Using PW91 in VASP 6.6.1, we look for the biaxial strain in the (111) plane that brings the in-plane stress of AlN (zinc blende) to 6.96 GPa, within 0.90 GPa. You may choose only among -2, -1, +1 and +2 %, since no other settings can be run.

The first run, at -1 %, gives -5.04 GPa.
At this point the value is too low. It is known that more stretching needs more tensile stress, so the search moves to +1 %. The result there is 4.66 GPa.
The last step went the right way but not far enough. The next run goes further, to +2 %, and gives 8.96 GPa.
The target 6.96 GPa lies between the results for +1 % and +2 %, which are neighbouring settings, but neither result is within the tolerance. The closest is +2 %, with 8.96 GPa. A straight line between the two results reaches the target at about +1.5 %.